Finding a crystal with a chosen work function among films with (100) faces that contain sulfur

Here 15 films with (100) faces that contain sulfur are checked one at a time for a work function of 4.814 eV, to within 0.060 eV, using PBE in VASP.

Here is the mean nearest-neighbour distance of each candidate, from earlier calculations.

| candidate | crystal structure | film | mean nearest-neighbour distance (Å) |
|---|---|---|---|
| TiTaS2(100) | Imm2 | 8.2 Å | 2.4541 |
| Pb5SeS4(100) | Immm | 6.4 Å | 2.9162 |
| ZrSiS(100) | P4/nmm | 12.4 Å | 2.5771 |
| CaMg2Sn2S5(100) | I4/mmm | 6.0 Å | 2.6435 |
| Ir5S2O8(100) | – | 11 Å, S at the surface | 2.0133 |
| CoMo2S4(100) | C2/m | 11.3 Å | 2.2803 |
| SnPbTeS(100) | Pmmn | 6.5 Å | 2.8707 |
| TaInS2O2(100) | Cmmm | 10.1 Å | 2.1342 |
| Nb3W3S2O10(100) | – | 11 Å, S at the surface | 2.0468 |
| YFeAsS(100) | P4/nmm | 6.7 Å | 2.4673 |
| CeAsS(100) | P4/nmm | 3.9 Å | 2.6554 |
| Pd3Pt3Te2S4(100) | – | 9 Å, Te at the surface | 2.3661 |
| MoSO(100) | Cmmm | 6.9 Å | 2.0300 |
| BaNiS2(100) | P4/nmm | 4.4 Å | 2.4150 |
| CoSbS(100) | Pmn2_1 | 5.5 Å | 2.2296 |

Earlier results for films with (100) faces that contain sulfur show that those with a larger mean nearest-neighbour distance mostly have a smaller work function. We use this to choose the next candidate. First up is BaNiS2(100), with a work function of 3.706 eV. Since the result is too low, we turn to Ir5S2O8(100), which has a smaller mean nearest-neighbour distance (2.0133 Å). It gives 5.344 eV. The linear estimate is a mean nearest-neighbour distance of about 2.1433 Å. TaInS2O2(100), whose mean nearest-neighbour distance is 2.1342 Å, comes nearest and gives 6.782 eV. The rule of thumb fails for TaInS2O2(100), whose result moved away from the target. The mean nearest-neighbour distance is clearly not the whole story. Since the result is too high, we turn to Pd3Pt3Te2S4(100), which has a larger mean nearest-neighbour distance (2.3661 Å). It gives 4.753 eV. By a linear estimate, the target needs a mean nearest-neighbour distance of about 2.3591 Å. Among the remaining crystals, CoMo2S4(100) is closest at 2.2803 Å. Its result is 3.847 eV. CoMo2S4(100) went the wrong way, which shows that the mean nearest-neighbour distance alone does not settle it. Since the result is too low, we turn to CoSbS(100), which has a smaller mean nearest-neighbour distance (2.2296 Å). It gives 4.794 eV. This is the one. No further candidates are needed.